The volume per atom of NaGdO2 (I4_1/amd) was to be brought to 14.75 Å³, within 0.02 Å³, by choosing the biaxial strain in the (001) plane. Each run used PBE in the unnamed code. Runs were possible only at 0, +1, +2 and +3 %.

Run 1 was made at 0 % and gave 14.54 Å³.
It is known that stretching a crystal usually gives it more volume. Because the current value was too low, +2 % was chosen next. It gave 14.75 Å³.
The result fell inside the tolerance, so no further runs were made. The search took two runs.